The aim is to find the share of Li replaced by Na at which the lattice parameter a of LiF (rock salt) reaches 4.64 Å, within 0.03 Å. This is determined by calculations with PBEsol in the unnamed plane-wave code. Runs can be carried out at 0, 25, 75 and 100 % only.

At 75 %, the starting point, the calculation returns 4.52 Å. The value falls short of the target, but one run alone does not indicate the direction of change. A second calculation at 0 % gives 4.01 Å. A linear estimate based on the last two results places the target near 93 %. The run is made at the closest available setting, 100 %, and yields 4.63 Å. As this lies within the tolerance, the search terminates here.